Selection of crystals that contain germanium by effective electron mass

Which of 12 crystals that contain germanium has an effective electron mass of 0.586 mₑ, within 0.050 mₑ? The effective electron mass is calculated for one candidate at a time with LDA in SIESTA 5.4.2. All calculations start from structures that had been relaxed with PBEsol.

The table lists the band gap of each candidate, taken from earlier calculations.

```
candidate         band gap (eV)
Si9Ge (Cm)                  0.5
SiGe3N4O2 (P1)              3.3
Ti3GeO8 (P312)              3.5
GeSn3O8 (Pmmm)              0.4
GeC (R-3m)                  0.6
SiGe5N8 (I-4)               2.4
Sc2SiGeO7 (C2/m)            4.3
GeSn2N4 (P2_1/m)            0.6
HfGeSn2O8 (P2/m)            1.3
Zn2GeSnN4 (Pc)              1.0
Ge3TeSeS (Cm)               0.4
ZrGePb2O6 (Amm2)            2.3
```

The choice is guided by earlier results for crystals that contain germanium. In these, a larger band gap mostly comes with a larger effective electron mass.

The first candidate is Ge3TeSeS. Its effective electron mass comes out at 0.215 mₑ. Below the target. The search turns to HfGeSn2O8, whose band gap is 1.3 eV, a larger value. Its result is 0.238 mₑ. The result is below the target. The next candidate should have a larger band gap. ZrGePb2O6, at 2.3 eV, gives 0.698 mₑ. This search ends with no crystal found. It used three runs. The wanted band gap is expected between 1.3 eV and 2.3 eV, based on the results and the search rule. The candidates not yet computed all fall outside that range. The best result is 0.698 mₑ, obtained for ZrGePb2O6.